## Search among crystals that contain gallium for a target band gap

The aim was to find which of 13 crystals that contain gallium had a band gap of 0.458 eV, within 0.100 eV. The band gap was calculated for one candidate at a time with HSEsol in the unnamed code. Before these calculations, the structures were relaxed with r2SCAN. For all candidates, the mean atomic mass was known beforehand:

```
candidate            mean atomic mass (u)
Al2Ga4PN5 (P3m1)                    36.16
Sr2GaOsO6 (Fm-3m)                   53.12
Ga3InAsP3 (Amm2)                    61.48
LaYGa2O6 (R32)                      46.33
AlGaO3 (I4/mcm)                     28.94
Ga4SbAsP2 (R3m)                     67.19
Y2GaInN4 (R-3m)                     52.30
GaAlN2 (C2/m)                       31.18
GaRu3Ge2 (P6/mmm)                   86.37
ScAl2GaN4 (P4/mmm)                  28.08
GaIn2N3 (I-4m2)                     56.90
Ga5Sb3As2 (Imm2)                    86.37
Y2Sc2Ga2InN7 (Imm2)                 44.29
```

Among crystals that contain gallium, a higher mean atomic mass had mostly gone with a smaller band gap in earlier results. The search used this as a guide, within crystals that contain gallium only. For Y2Sc2Ga2InN7, the first candidate, the result was 2.098 eV. Above target, so the search moved to a higher mean atomic mass: Ga4SbAsP2 (67.19 u) gave 0.424 eV. It matched 0.458 eV within the tolerance, which identified it as the crystal looked for. The search took two runs.